This search asks which pressure gives K2GaBO4 (F-43m) a lattice parameter a of 7.56 Å, to within 0.01 Å. Each step is an LDA calculation in GPAW. Only the settings 0, 2.5, 5 and 7.5 GPa are available for calculation.

Starting at 2.5 GPa, we get 7.51 Å.

So far the result is too low, and physics points the way: pressure usually shortens the lattice parameters. The search therefore tries 0 GPa and obtains 7.56 Å. That meets the target of 7.56 Å within the tolerance, so no further runs are needed.